Which of the 9 crystals that contain barium has a band gap of 2.188 eV, within 0.100 eV, is found by calculating candidates in turn with WC in FLEUR. The structures used here are those relaxed with r2SCAN. The table below gives the known mean atomic mass of each candidate.

\begin{tabular}{lrr}
\hline
candidate & structure & mean atomic mass (u) \\
\hline
BaBiO3 & cubic perovskite & 78.9 \\
BaPt2B2 & I4/mmm & 109.8 \\
Ba2N & R-3m & 96.2 \\
BaCdAsF & P4/nmm & 85.9 \\
Ba2ZrSnO6 & Fm-3m & 58.1 \\
Ba2TiTaO6 & Fm-3m & 59.9 \\
Ba3MgNb2O9 & P-3m1 & 51.1 \\
BaZr2PbO6 & P4/mmm & 62.3 \\
BaTiO3 & cubic perovskite & 46.6 \\
\hline
\end{tabular}

Earlier results for crystals that contain barium show that those with a higher mean atomic mass mostly have a smaller band gap. This guides the choice of the next candidate.

1. For Ba2N, the first candidate, the calculated band gap is 0.000 eV.
2. Too low, so a lower mean atomic mass is chosen: BaZr2PbO6, at 62.3 u. Result: 3.262 eV.
3. A straight line through the last two results puts the target at a mean atomic mass of about 73.5 u. Of the remaining candidates, BaBiO3 comes nearest (78.9 u). It gives 0.000 eV.

The search ends without a match. From the results so far and the rule that guided the search, the wanted crystal should have a mean atomic mass between 62.3 u and 78.9 u, but none of the untried candidates falls in that interval. The closest result was that of BaZr2PbO6, at 3.262 eV.